Using PBE+D3(BJ) in VASP 6.6.1, we calculate the energy above the bulk of 10 sheets that contain molybdenum one at a time until one comes to 0.622 J/m², within 0.004 J/m².

From earlier calculations, the mean nearest-neighbour distance of each candidate is already known, and the table below lists these values.

\begin{tabular}{lrr}
\hline
candidate & form & mean nearest-neighbour distance (Å) \\
\hline
WMoS4 & single layer & 2.405 \\
NbMoSeS3 & 2 layers & 2.438 \\
V2MoSiO10 & 2 layers & 1.676 \\
TiMoS4 & 2 layers & 2.399 \\
NbMoSe2S2 & 2 layers & 2.458 \\
NbReMo2S8 & single layer & 2.401 \\
W2MoSe2S4 & 2 layers & 2.432 \\
ReMoS4 & 3 layers & 2.387 \\
MoAsF & 2 layers & 2.316 \\
MoPBr & 4 layers & 2.492 \\
\hline
\end{tabular}

Among sheets that contain molybdenum, a larger mean nearest-neighbour distance has mostly gone together with a higher energy above the bulk in earlier results. This helps us decide which candidate to try. For the first candidate, NbReMo2S8, the calculation gives 0.535 J/m². That is too low, so next comes a crystal with a larger mean nearest-neighbour distance: NbMoSe2S2, whose mean nearest-neighbour distance is 2.458 Å. It gives 0.623 J/m². With this result inside the tolerance, the search has found its crystal after two runs.